### Matching a target band gap among crystals of space group I-4

Calculations with r2SCAN in VASP were made for one candidate after another, to find among 12 crystals of space group I-4 one with a band gap of 2.311 eV within 0.090 eV. The geometries used here came from an earlier relaxation with PBEsol. The candidates and their known values of mean atomic mass were as follows.

```
candidate   mean atomic mass (u)
SiGe5N8                    35.95
ZrHfTi2O8                  41.12
HfSiGeSnO8                 43.83
HfSiSn2O8                  47.67
LiIn2AgTe4                106.86
ZrHfTiSiO8                 39.47
AlAsO4                     27.65
LaScAlBiO6                 51.58
LiCoPO4                    22.98
AgMo2BiO8                  53.06
AlBiO4                     49.99
CrAgMoBiO8                 49.40
```

Since earlier results for crystals of space group I-4 had mostly paired a higher mean atomic mass with a smaller band gap, this relation was used to pick the next candidate.

First, HfSiSn2O8 was calculated, giving 2.974 eV. The value lay above the target. AgMo2BiO8, with a higher mean atomic mass of 53.06 u, was calculated next and gave 2.275 eV. This was the crystal that had been looked for, and the search ended.